The question is which of 13 crystals of space group I4mm that contain indium reaches a maximum zone-centre phonon frequency without LO shift of 109.76 cm⁻¹, within 20.00 cm⁻¹. Candidates are calculated one after another using SevenNet-0 in SevenNet 0.13.0.

Earlier calculations give the mean nearest-neighbour distance of every candidate:

| candidate | mean nearest-neighbour distance (Å) |
|---|---|
| InBiTeO2 | 2.47 |
| SrLaInO4 | 2.19 |
| InBiSO2 | 2.40 |
| LaIn2SiGe | 2.82 |
| BaIn2AuGe | 2.91 |
| In2Ni3Pd | 2.58 |
| LaMgInO4 | 2.03 |
| InBiSeO2 | 2.43 |
| BaLaInO4 | 2.24 |
| In2Ni3Ag | 2.55 |
| LiLa3In4 | 3.20 |
| La3ScIn4 | 3.19 |
| YScInN3 | 2.30 |

Among crystals of space group I4mm that contain indium, a larger mean nearest-neighbour distance has mostly gone with a lower maximum zone-centre phonon frequency without LO shift in earlier results, so that guides which candidate to try. First candidate: BaLaInO4, with a maximum zone-centre phonon frequency without LO shift of 594.90 cm⁻¹. That is too high, so the next candidate should have a larger mean nearest-neighbour distance: La3ScIn4, with 3.19 Å, which gives 111.09 cm⁻¹. Found after two runs: this crystal is within the tolerance of the target value.